Question: at which pressure does the band gap of GaB2PN2 (P3m1) reach 0.58 eV, within 0.01 eV? Calculations with PW91 in GPAW are used to answer it. Prior to the calculations, each structure was relaxed with LDA. Only the following settings can be checked: 0, 5, 10 and 15 GPa.

The first run, at 0 GPa, gives 0.66 eV. Run one was made at the end of the range and returned too high a value. That leaves settings on one side only. 5 GPa comes next and gives 0.58 eV. With 0.58 eV at 5 GPa, the target is reached in two runs.